Finding the biaxial strain in the (100) plane that gives Ca4HfN4 (P-1) a chosen volume per atom

Our task concerns Ca4HfN4 (P-1). We look for the biaxial strain in the (100) plane at which its volume per atom is 16.89 Å³, within 0.04 Å³. The calculations use PET-OMat-S and run in UPET. Only the following settings can be chosen for a run: -2, -1, 0, +1 and +2 %.

Let us start with 0 %. The result is 17.06 Å³. The current value is too high. Here the physics helps, since stretching a crystal usually gives it more volume. The next setting is therefore -2 %. It gives 16.67 Å³. From the last two runs, a linear estimate gives about -0.9 %. The nearest available setting is -1 %. It yields 16.86 Å³. This value lies within the tolerance. The search ends after three runs.